**A target minimum direct gap among crystals of space group R3m**

The question is which of 12 crystals of space group R3m has a minimum direct gap of 1.375 eV, within 0.100 eV. The minimum direct gap is calculated one candidate at a time with HSE06@PBE in GPAW. Before these calculations, all structures had been relaxed with PBEsol. Each candidate's mean atomic mass is already known. The table below shows these values.

```
candidate  mean atomic mass (u)
Al2CS                      24.5
CdHgS2                     94.3
B2CS                       16.4
AlBiO3                     56.8
In2BrN                     80.9
LiSbSO                     44.2
BaHfN2                     86.0
Na2Li2SO                   18.0
LiZn5O3F5                  34.1
CaZnO2                     34.4
AlGaO3                     28.9
Ga2CS                      45.9
```

For crystals of space group R3m, earlier results link the mean atomic mass and the minimum direct gap. Where the mean atomic mass is higher, the minimum direct gap is mostly smaller. This guides the selection.

The search begins with CaZnO2, which gives a minimum direct gap of 3.277 eV. The result exceeds the target. So we choose In2BrN, whose mean atomic mass is higher at 80.9 u. Its result is 1.365 eV. This crystal meets the requirement. The search ends after two runs.